## The density of Ge6SnC (P3m1) as a function of strain along [0001] under uniaxial stress

A series of PBEsol calculations in GPAW was undertaken to establish the strain along [0001] under uniaxial stress at which the density of Ge6SnC (P3m1) lies within 0.01 g/cm³ of 5.45 g/cm³. Calculations can be carried out only at the following settings: 0, +1, +2 and +3 %.

The initial run was made at 0 % and produced 5.57 g/cm³. The value obtained so far is too high. Since stretching a crystal usually lowers its density, the next run was made at +1 %, which gives 5.53 g/cm³.

A linear estimate from the last two results places the target at about +3.0 %. The run was made at +3 %, the closest setting available, and yielded 5.45 g/cm³. This value agrees with the target of 5.45 g/cm³ within the tolerance, and the search ends here.